I want to find the share of Co replaced by Mn at which ZnCo3F8 (P2/m) has a maximum atomic spin moment of 4.502 μB, within 0.004 μB. For this I use PBEsol in FLEUR. These values rest on structures that had already been relaxed, using PBE rather than the present method. The runs I have available cover 0, 33.3, 66.7 and 100 % and nothing in between.

My first calculation is at 33.3 %. It gives 4.488 μB.

Too low, then. I do not yet know which way to move, so I try 100 %, which gives 4.499 μB. That is within the tolerance, so I stop here.